## Strain along [100] under uniaxial stress required for a target mean nearest-neighbour distance in CrSb2 (Pnn2)

For CrSb2 (Pnn2), runs with PBEsol in VASP were used to locate the strain along [100] under uniaxial stress that gives a mean nearest-neighbour distance of 2.659 Å ± 0.001 Å. The search is restricted to the computed settings, namely -1, 0, +1 and +2 %.

At 0 %, the initial calculation yields 2.653 Å. As stretching a crystal usually moves its atoms apart, and the value obtained so far was too low, the search continued with +2 %. The result was 2.665 Å.

A linear estimate from the last two results places the target near +1.0 %. The closest setting, +1 %, gives 2.659 Å. As the result falls within the tolerance, the search is complete.